Problem: for NaLiTa2O6 (R3), which strain along [1-100] under uniaxial stress brings the uniaxial stress to 5.6 GPa within 0.6 GPa? Each trial is a PBEsol calculation in VASP. The available settings are limited to -3, -1.5, +1.5 and +3 %.

We begin at -3 % and obtain -6.2 GPa. The value is too low. We know that more stretching needs more tensile stress, so +1.5 % is the setting to try, and it yields 2.9 GPa. Drawing a straight line through the last two points puts the target near +2.8 %. We run the nearest setting, +3 %, and get 5.5 GPa. This matches 5.6 GPa within the tolerance, which ends the search.